### Finding the biaxial strain in the (0001) plane that gives InAgO2 (R-3m) the wanted density

We want to find the biaxial strain in the (0001) plane that brings the density of InAgO2 (R-3m) to 7.251 g/cm³, within 0.008 g/cm³. The density is calculated with PBEsol, using Quantum ESPRESSO. The available settings are limited to -0.5, 0, +0.5 and +1 %, and no runs are possible between or beyond them.

Starting at +1 %, the calculation gives 7.153 g/cm³.
So far the result is too low. It is known that stretching a crystal usually lowers its density, and this points to 0 % as the next setting. That run gives 7.255 g/cm³.
That result is close enough to 7.251 g/cm³, and the search stops.